**Finding a target Fermi velocity within crystals that contain cadmium**

Which of 10 crystals that contain cadmium has a Fermi velocity of 2.71 ×10⁵ m/s, within 0.50 ×10⁵ m/s? Candidates are calculated one by one with PBE in SIESTA. Candidates and their mean nearest-neighbour distance, from earlier calculations:

| candidate | structure | mean nearest-neighbour distance (Å) |
|---|---|---|
| AlCd | R-3m | 3.00 |
| Zn2CdAg | Heusler | 2.78 |
| CdRuP2 | R3m | 2.34 |
| CdCoO2 | P4/mmm | 2.26 |
| ZnCd2 | I4/mmm | 2.97 |
| CdNiPt2 | C2/m | 2.70 |
| SrCdSi | P-6m2 | 2.90 |
| Cd2TeS | R-3m | 2.84 |
| Al2CdCu | P-3m1 | 2.54 |
| Cd3Ni | Cu3Au type | 2.92 |

In earlier results on crystals that contain cadmium, mean nearest-neighbour distances and Fermi velocities mostly rise together: a larger mean nearest-neighbour distance, a higher Fermi velocity. That guides the choice.

A first run on Cd2TeS returns a Fermi velocity of 4.92 ×10⁵ m/s. To bring the value down, the next candidate has a smaller mean nearest-neighbour distance: CdNiPt2 (2.70 Å). It returns 3.03 ×10⁵ m/s. Done in two runs: this crystal is the one that was looked for.